**Progress on finding the biaxial strain in the (001) plane that gives ErAl2 (cubic Laves) the wanted volume per atom**

For ErAl2 (cubic Laves) we set out to find the biaxial strain in the (001) plane at which its volume per atom reaches 19.69 Å³, within 0.03 Å³, by calculation with PBEsol in VASP. The calculations could only be carried out at 0, +0.8, +1.6 and +2.4 %, so the answer has to be read from these settings.

We began at +1.6 % and obtained 20.13 Å³.

Since stretching a crystal usually gives it more volume, and the value found so far was too high, the search shifted to 0 %, where the result was 19.71 Å³.

The result matches the target of 19.69 Å³ within the tolerance, and with two runs made the search was finished.